Which of the crystals of three elements has the wanted longitudinal speed of sound

Among 12 crystals of three elements, one with a longitudinal speed of sound of 5.14 km/s, within 0.10 km/s, is sought. Calculations with PBEsol in GPAW are run one candidate at a time. For each candidate, the known mean atomic mass is shown in the table.

\begin{tabular}{lrr}
\hline
candidate & structure & mean atomic mass (u) \\
\hline
CaAg2S2 & P-3m1 & 63.99 \\
HfTa3C4 & Pmmm & 96.17 \\
MnCo2Si & Heusler & 50.22 \\
CdHg2Se3 & Cmc2\_1 & 125.08 \\
Ag2SiTe3 & Cmc2\_1 & 104.44 \\
GaInS3 & R3c & 56.14 \\
Hg4TeS3 & P3m1 & 128.27 \\
Ga2SbAs & Pmn2\_1 & 84.03 \\
In2AsN & P-4m2 & 79.64 \\
Zn4TeSe3 & P-43m & 78.25 \\
SrPbO2 & P4/mmm & 81.70 \\
LaAlGa & P-6m2 & 78.54 \\
\hline
\end{tabular}

Earlier results for crystals of three elements show a trend. Those with a higher mean atomic mass mostly have a lower longitudinal speed of sound. We use this to guide the choice. For LaAlGa, the first candidate, the calculated longitudinal speed of sound is 4.97 km/s. Since the value is too low, we move to a lower mean atomic mass. The candidate is Zn4TeSe3 (78.25 u), which gives 4.23 km/s. This goes against the rule of thumb. Zn4TeSe3 moved the result away from the target, so other factors besides the mean atomic mass matter. The search continues. Since the value is too low, we move to a lower mean atomic mass. The candidate is CaAg2S2 (63.99 u), which gives 4.56 km/s. Too low. A crystal with a lower mean atomic mass is next. MnCo2Si has 50.22 u and gives 7.26 km/s. A straight line through the last two results puts the target at a mean atomic mass of about 61.03 u. Of the candidates left, GaInS3 comes nearest, with 56.14 u. It gives 5.12 km/s. The value fits the target within the tolerance. The search ends after five runs.